We search for the biaxial strain in the (001) plane that gives Si2GeN4 (P2_1/m) a minimum direct gap of 3.59 eV within 0.01 eV. The minimum direct gap is calculated with PBE+D3 in SIESTA. All crystal structures had previously been relaxed using PBE. Only the settings -1.6, -0.8, 0, +0.8 and +1.6 % are available for calculation.

At 0 %, the first run yields 3.73 eV. The result is above the target. A second run at −1.6 % is needed to find the direction. It gives 3.81 eV. The direction was wrong. The run at +1.6 % on the other side gives 3.59 eV. This is within the tolerance. The search is complete.

The following table gives every run described above, in the order of execution.

```
strain (%)  minimum direct gap (eV)
0                              3.73
−1.6                           3.81
1.6                            3.59
```